We look for the biaxial strain in the (001) plane at which the strain normal to the plane of Si3Sn2 (Cm) equals 1.36 %, allowing a tolerance of 0.10 %. The answer comes from calculations with r2SCAN in VASP. Calculations are available only at the following settings: -2, -1, +1 and +2 %.

The search starts at +1 %, and the value there is −0.66 %. The value so far is too low. Since a crystal that is stretched in a plane usually gets thinner across it, the next setting to try is −1 %, which gives 0.65 %.

From the last two runs, a linear estimate places the target at roughly −2.1 %. The next run is at −2 %, the closest available setting, and yields 1.39 %. This is within the tolerance, so the search ends here.

The table below lists every run described above, in the order in which it was carried out.

```
strain (%),normal strain (%)
1,-0.66
-1,0.65
-2,1.39
```